The aim is a minimum direct gap of 4.074 eV (within 0.100 eV) among 14 crystals that contain titanium. r2SCAN calculations in VASP 6.6.1 treat one candidate at a time. Earlier calculations give the mean nearest-neighbour distance of each candidate, as listed below.

| candidate | structure | mean nearest-neighbour distance (Å) |
|---|---|---|
| SrTiO3 | I4/mcm | 2.1035 |
| Sr3Ti2SnO9 | P4/mmm | 2.1251 |
| Ba2SrTi3O9 | Pm | 2.0748 |
| TiSi | zinc blende | 2.5094 |
| TiGaAu | half-Heusler | 2.6200 |
| CaTiMoO6 | P312 | 1.9727 |
| ZrTiSn2S8 | C2/m | 2.5002 |
| Mg2ZrTiO6 | P4/mmm | 2.0742 |
| HfTiO4 | I4_1/amd | 1.8483 |
| TiTl2F6 | P-3m1 | 2.1069 |
| MgTiO3 | Pnma | 1.9709 |
| SrCaTi2O6 | I-42m | 2.0695 |
| Ba3Sr5Ti8O24 | P4/mmm | 2.1263 |
| TiSi3O8 | Fmm2 | 1.6254 |

For crystals that contain titanium, earlier results show that a larger mean nearest-neighbour distance mostly goes with a smaller minimum direct gap. This trend guides the choice of the next candidate.

Starting with TiGaAu yields 1.137 eV.

Next is SrCaTi2O6, whose mean nearest-neighbour distance of 2.0695 Å is smaller. Its result is 2.599 eV.

A smaller mean nearest-neighbour distance is needed, and TiSi3O8 (1.6254 Å) is calculated next, returning 4.796 eV.

From a straight line through the two latest points, the target lies near a mean nearest-neighbour distance of 1.7713 Å. We calculate HfTiO4, at 1.8483 Å, and obtain 4.046 eV.

This identifies the crystal sought, which concludes the search.